The question was at which pressure the c-axis Drude plasma energy of MoP (WC type) comes to 6.25 eV, within 0.01 eV. I answered it by calculations with r2SCAN in the unnamed plane-wave code. The calculations can only be carried out at 0, 2, 4 and 6 GPa, so the answer is limited to these settings.

A first run at 0 GPa gave a value of 6.09 eV. 4 GPa was tried next, because the first run, made at the end of the range of settings, gave a value that was too low and left candidates on one side only. It gave 6.20 eV. The last two runs, joined by a straight line, suggest about 5.8 GPa. At 6 GPa, the nearest setting available, the result was 6.25 eV. With this result the target is met within the tolerance, after three runs.

All runs referred to so far appear in the table below, in the sequence in which they were performed.

\begin{tabular}{lr}
\hline
pressure (GPa) & c-axis Drude plasma energy (eV) \\
\hline
0 & 6.09 \\
4 & 6.20 \\
6 & 6.25 \\
\hline
\end{tabular}